This search looks among 11 crystals of space group Imm2 for a maximum zone-centre phonon frequency without LO shift of 449 cm⁻¹, within 20 cm⁻¹, calculating one candidate at a time with PET-MAD-S 1.6 in UPET 0.3.1. Each candidate's mean nearest-neighbour distance, known from earlier calculations, is given in the following table.

| candidate | mean nearest-neighbour distance (Å) |
|---|---|
| V2SeS | 2.42 |
| B5SbP4 | 1.98 |
| Al2Ga2InP5 | 2.39 |
| VMoN2 | 2.12 |
| ScZr3Si4 | 2.59 |
| Hf2GeSnC2 | 2.26 |
| LaZn2Si2 | 2.59 |
| Cu2SiSeS2 | 2.21 |
| Al2In3Sb3As2 | 2.65 |
| Ti2NbWO8 | 1.96 |
| Si3GeSn2 | 2.50 |

For crystals of space group Imm2, earlier results indicate that the maximum zone-centre phonon frequency without LO shift is mostly lower where the mean nearest-neighbour distance is larger, which informs the choice of candidate. V2SeS is the first candidate. Its maximum zone-centre phonon frequency without LO shift is 339 cm⁻¹. Too low. Next comes Cu2SiSeS2, whose mean nearest-neighbour distance is smaller at 2.21 Å, and it gives 523 cm⁻¹. Using a straight line through the last two results, the target mean nearest-neighbour distance is about 2.29 Å. Among the remaining candidates Hf2GeSnC2 is closest, at 2.26 Å, and yields 667 cm⁻¹. Against the rule of thumb, Hf2GeSnC2 lies further from the target, which shows that mean nearest-neighbour distance alone does not decide. The search continues. Since the result is too high, Al2Ga2InP5 is chosen for its larger mean nearest-neighbour distance (2.39 Å). It gives 455 cm⁻¹. Here the result falls within the tolerance, identifying this crystal as the one looked for.